Among 14 films with (001) faces, one is sought whose minimum direct gap equals 1.53 eV within 0.10 eV. The candidates are calculated one after the other with PBEsol in VASP. The mean nearest-neighbour distance of each candidate is known from earlier calculations and is listed below.

| candidate | crystal structure | film | mean nearest-neighbour distance (Å) |
|---|---|---|---|
| RhSbS(001) | P2_13 | 6.0 Å | 2.3695 |
| AlSiP3(001) | Pnma | 12.1 Å | 2.2446 |
| Ta2NbN5(001) | – | 10 Å, Nb at the surface | 1.9489 |
| CdS(001) | rock salt | 10.8 Å | 2.6498 |
| TaInO4(001) | P2/c | 5.2 Å | 1.9106 |
| AgAsO2(001) | C2 | 18.9 Å | 1.8979 |
| PbSe(001) | rock salt | 15.2 Å | 2.9357 |
| TaAgS3(001) | Pnma | 12.3 Å | 2.3611 |
| LuNbO4(001) | P2/c | 7.8 Å | 1.9279 |
| MgHf2O5(001) | Cmcm | 10.4 Å | 1.9537 |
| Ta2O5(001) | C2/c | 13.4 Å | 1.8796 |
| LaLuO3(001) | Pnma | 8.7 Å | 2.1919 |
| NaLaO2(001) | I4_1/amd | 14.2 Å | 2.3836 |
| WPbO4(001) | I4_1/a | 11.9 Å | 1.9178 |

Among films with (001) faces, the minimum direct gap has in earlier results mostly fallen as the mean nearest-neighbour distance rises, and the search is guided accordingly.

For NaLaO2(001), the first candidate, the calculation gives 2.14 eV. The value is too high. Taking CdS(001) next, whose mean nearest-neighbour distance is 2.6498 Å and thus larger, gives 1.51 eV. The result matches the target of 1.53 eV within the tolerance, so this crystal is the one looked for, found after two runs.